The mean nearest-neighbour distance of crystals that contain indium and the search for a target value

The aim was to find, among 13 crystals that contain indium, a crystal with a mean nearest-neighbour distance of 2.50 Å within 0.02 Å. Calculations used optB88-vdW in CP2K, one candidate after another. The table gives the mean atomic mass, known beforehand for all candidates.

```
candidate    structure  mean atomic mass (u)
Lu3InP           Pm-3m                 134.1
GaInSe2          P-6m2                  85.6
AlIn2Sb2P           Cm                  88.5
GaInS3        P6_3/mmc                  56.1
InSe          P6_3/mmc                  96.9
GaInS2           P-6m2                  62.2
GaIn2AsP2           Cm                  72.7
InBi       zinc blende                 161.9
InN          rock salt                  64.4
La6AlInN2        Fm-3m                 100.3
AlIn2N3           Immm                  49.8
InB4N5             R3m                  22.8
KInSe2           P-4m2                  78.0
```

Earlier results for crystals that contain indium show that those with a higher mean atomic mass mostly have a larger mean nearest-neighbour distance. We used this to guide the choice.

The first calculation, for AlIn2N3, gives 2.19 Å. The result falls short of the target. GaInSe2, with its higher mean atomic mass of 85.6 u, gives 2.59 Å. A straight line through the last two results puts the target at a mean atomic mass of about 77.5 u. Of the remaining candidates, KInSe2 comes nearest (78.0 u). It gives 2.78 Å. For KInSe2, the value went the wrong way. The mean atomic mass alone does not decide the result. To lower the result, we chose GaInS3, whose mean atomic mass is lower (56.1 u). This gives 2.48 Å. The result lies within the tolerance. This crystal is the one sought for a target of 2.50 Å, found after four runs.